### Finding the strain along [100] under uniaxial stress at which TiTa2Si6 (C222) reaches a target volume per atom

The aim was to find the strain along [100] under uniaxial stress that brings the volume per atom of TiTa2Si6 (C222) to 14.182 Å³, within a tolerance of 0.010 Å³, on the basis of PET-MAD-S 1.6 calculations carried out in UPET. Runs can be carried out only at -0.8, 0, +0.8 and +1.6 %, with no intermediate settings.

At 0 %, the initial run returns 14.100 Å³. With the current value too low, the choice of the next setting follows from the fact that stretching a crystal usually gives it more volume. Accordingly, +0.8 % is calculated next and yields 14.182 Å³. Since this is within the tolerance, the search is complete after two runs.